There are 13 point defects in crystals that contain carbon. We need one with a defect formation energy of −2.5 eV within 0.4 eV. Each candidate is run separately with SevenNet-l3i5 in SevenNet 0.13.0. Earlier calculations give the outward shift of the neighbours of each candidate:

| candidate | crystal structure | defect | mean outward shift of neighbours (Å) |
|---|---|---|---|
| TiV3Al2C2 | P3m1 | Al-on-V antisite (site 1 of 3), cell of 32 atoms | 0.04 |
| Hf5TaCN5 | P3m1 | N vacancy (site 1 of 5), cell of 35 atoms | −0.05 |
| TiSiC2 | R3m | Si vacancy (site 2 of 4), cell of 47 atoms | 1.27 |
| ZrSiC2 | R3m | Si vacancy, cell of 63 atoms | 0.51 |
| Si4SnC5 | Cm | Si vacancy (site 4 of 4), cell of 29 atoms | 0.21 |
| ZrHfCN | P4/mmm | C vacancy, cell of 31 atoms | 0.04 |
| Hf2TaNbC4 | C2/m | Hf vacancy (site 1 of 3), cell of 31 atoms | 0.06 |
| Ta3Nb2CN4 | P3m1 | N-on-C antisite, cell of 40 atoms | −0.01 |
| TaSiC2 | P3m1 | Si vacancy, cell of 35 atoms | 0.38 |
| Zr6C5N | P-3m1 | Zr vacancy (site 3 of 3), cell of 35 atoms | 0.13 |
| Si3GeSnC3 | P3m1 | Si-on-Sn antisite, cell of 32 atoms | −0.12 |
| Ti2NbCN2 | Amm2 | N-on-C antisite (next to 2 Nb and 4 Ti), cell of 24 atoms | 0.01 |
| Hf3GaC | Cmcm | Hf-on-Ga antisite, cell of 30 atoms | 0.09 |

Guide for the choice: among point defects in crystals that contain carbon, a larger outward shift of the neighbours has mostly come with a higher defect formation energy in earlier results. Start: the Si vacancy in TaSiC2, with a defect formation energy of 3.8 eV. Too high, so we look for a smaller outward shift of the neighbours. The N vacancy in Hf5TaCN5 has −0.05 Å. It gives 2.1 eV. The result is above target. We move to a smaller outward shift of the neighbours and pick the Si-on-Sn antisite in Si3GeSnC3 (−0.12 Å). Result: −2.5 eV. This crystal fits the target −2.5 eV. The search ends here, after three runs.